**Selection of crystals of space group I-4m2 that contain carbon by elastic constant C11**

Which of 11 crystals of space group I-4m2 that contain carbon has an elastic constant C11 of 538.1 GPa, within 7.0 GPa? The elastic constant C11 is calculated for one candidate at a time with PET-OMat-S in UPET 0.3.1.

Earlier calculations provide the volume per atom for every candidate, as shown below.

```
candidate,volume per atom (Å³)
Si3SnC2,15.41
CrMoC,11.40
HfSi2C3,12.26
ZrSi2C3,12.38
Ta4CN2,12.13
Si2SnC3,12.24
TiSi2C3,11.44
TiMoC,12.97
Si2PbC3,12.80
Si6PbC7,11.44
Ti2W2CN,12.73
```

Earlier results for crystals of space group I-4m2 that contain carbon show that those with a larger volume per atom mostly have a lower elastic constant C11, which guides the choice of candidates.

Starting with Si2SnC3, the result is 387.4 GPa. To raise the result, TiSi2C3, with a smaller volume per atom of 11.44 Å³, is calculated next: 380.3 GPa. The result for TiSi2C3 moved away from the target, against the rule of thumb, so volume per atom is not the only factor. Since the value is too low, CrMoC follows, with its smaller volume per atom of 11.40 Å³. The result is 535.3 GPa. This crystal meets the criterion, and the search concludes after three runs.